Calculations with PET-OMAD-S in UPET 0.3.1 locate the share of Se replaced by Te at which the Debye temperature of ZnSe (zinc blende) comes to 270.20 K, accepting a deviation of 2.00 K. We compute this quantity only at 0, 25, 50, 75 and 100 %.

At 25 %, the calculation yields 256.35 K. This is too low, and a single run does not show which way to go, so we add a second run at 50 %, which gives 242.47 K.

The straight line through the two most recent points crosses the target at roughly 0 %. Running at 0 %, as close as the settings allow, gives 269.50 K. This result lies within the tolerance, and the search ends.